Finding the biaxial strain in the (0001) plane that gives BN (P6_3/mmc) a chosen minimum direct gap

At which biaxial strain in the (0001) plane does the minimum direct gap of BN (P6_3/mmc) reach 3.78 eV, within 0.02 eV? Calculations with GFN1-xTB in tblite 0.8.0 answer the question. Calculations are available only at -4.5, -3, -1.5 and 0 %.

The first run, at −1.5 %, gives 3.49 eV. This is below the target. One run does not show which way to go, so a second run is made at 0 %. It gives 3.35 eV.

By a linear estimate from the last two runs, the target lies at about −4.6 %. The closest setting that can be used is −4.5 %, and it gives 3.77 eV. The result is within the tolerance, and with that the search is complete after three runs.